To find which of 12 sheets that contain chlorine reached an electron affinity of 5.3 eV, within 0.1 eV, candidates were calculated singly with PBE+D3(BJ) in GPAW.

The table below shows the band gap for every candidate, taken from earlier calculations.

<table>
<tr><th>candidate</th><th>form</th><th>band gap (eV)</th></tr>
<tr><td>Cd2I3Cl</td><td>2 layers</td><td>2.09</td></tr>
<tr><td>CaCl2</td><td>single layer</td><td>5.79</td></tr>
<tr><td>TiCdCl6</td><td>single layer</td><td>2.02</td></tr>
<tr><td>Li2ReCl6</td><td>2 layers</td><td>1.14</td></tr>
<tr><td>Ga2Te2ICl</td><td>4 layers</td><td>1.50</td></tr>
<tr><td>ZrHfN2Cl2</td><td>single layer</td><td>2.13</td></tr>
<tr><td>AlGaCl6</td><td>single layer</td><td>3.91</td></tr>
<tr><td>TiNiCl6</td><td>2 layers</td><td>1.32</td></tr>
<tr><td>MgCdCl4</td><td>3 layers</td><td>4.01</td></tr>
<tr><td>CaHgCl4</td><td>single layer</td><td>2.75</td></tr>
<tr><td>CaCdCl4</td><td>single layer</td><td>4.15</td></tr>
<tr><td>ZnCl2</td><td>3 layers</td><td>3.98</td></tr>
</table>

Among sheets that contain chlorine, a larger band gap had mostly gone together with a smaller electron affinity in earlier results. The search made use of this.

Ga2Te2ICl was calculated first. Its electron affinity came to 4.1 eV.

Since the value was below the target, Li2ReCl6 was tried next, with a smaller band gap of 1.14 eV. The result was 5.3 eV.

This was the crystal in question, since its value lay within the tolerance of the target.